At what biaxial strain in the (001) plane does In5BiSb4 (Imm2) have a strain normal to the plane of -1.846 %, within 0.200 %? This is determined by calculation, using PET-OMat-S in UPET. Runs are limited to -1.5, -0.75, +0.75 and +1.5 %, and no intermediate settings are available.

Starting at +0.75 %, the value obtained is -0.934 %.

It is known that a crystal that is stretched in a plane usually gets thinner across it. As the present value is too high, the next run uses +1.5 %, which returns -1.833 %.

This is within tolerance of the target, so the search ends after two runs.